For CoNiPt2 (Pmmm), we want a maximum atomic spin moment of 1.769 μB (within 0.007 μB) and ask which biaxial strain in the (001) plane gives it. Calculations with AM05 in SIESTA were used to find out. We did not relax the structures in this step. They had already been relaxed with PBEsol. The calculations could be done at -4.5, -3, -1.5 and 0 % only.

The run at 0 % comes out at 1.847 μB. The value from the first run, at the extreme setting, was too high. With only one direction left to go, we moved on to -3 %. This run gave 1.768 μB. That is within the tolerance, so the search stops here. To hit 1.769 μB exactly, interpolation between the runs suggests a setting of about -2.96 %.